The biaxial strain in the (001) plane that gives BaTiO3 (cubic perovskite) a chosen volume per atom

The task is to find a biaxial strain in the (001) plane for BaTiO3 (cubic perovskite). At that biaxial strain in the (001) plane, the volume per atom should be 12.66 Å³, within 0.01 Å³. Calculations with rigid-ion Morse in LAMMPS answer this. The settings at which a calculation may be performed are restricted to -2.4, -1.6, -0.8 and 0 %.

The search begins at 0 %. There the value is 12.82 Å³. So far the result was too high. It is known that stretching a crystal usually gives it more volume. That pointed to -1.6 % as the next setting. The run gave 12.66 Å³. The target is met within the tolerance. That ends the search after two runs.